Calculations with PET-MAD-S 1.6 in UPET are used to find the strain along [001] under uniaxial stress at which PbTiO3 (P4mm) has a volume per atom of 13.15 Å³. A deviation of up to 0.01 Å³ is accepted. The search is limited to the settings -1, -0.5, 0, +0.5 and +1 %, since runs are possible there and nowhere else.

The search starts at 0 %. The result is 13.05 Å³. So far the result is too low. It is known that stretching a crystal usually gives it more volume. This points to +0.5 % as the next setting, which gives 13.11 Å³. A straight line through the last two runs reaches the target at about +0.83 %. The nearest available setting is +1 %, which gives 13.15 Å³. This is within the tolerance. The search is complete.